Using r2SCAN in GPAW, we calculate the minimum direct gap of 15 crystals of space group C2/m one by one until one comes within 0.20 eV of 5.28 eV. Here are the candidates with their known mean atomic mass:

```
candidate   mean atomic mass (u)
Cd4SeS3                       78
Sc2Si2O7                      23
Zr3HfSe8                      90
Sr2HfPbO6                     66
HfZnTl2S4                     98
YAl3O6                        27
Si3Sn2                        64
Ge6Te3Se2S                    84
HfSnO4                        60
LiPSe2                        49
Ti2SiGeO8                     27
YCu3Bi2O6                     66
AlGaS3                        39
Al2O3                         20
ZrPtSn2S8                     65
```

In earlier results for crystals of space group C2/m, the crystals with a smaller minimum direct gap were mostly the ones with a higher mean atomic mass, so we use the mean atomic mass to guide the search.

Our first calculation is for Cd4SeS3. The result is 0.40 eV. Since that falls short, we go for a lower mean atomic mass. Sc2Si2O7, with a mean atomic mass of 23 u, gives 5.10 eV. So this crystal matches within the tolerance, and the search stops here.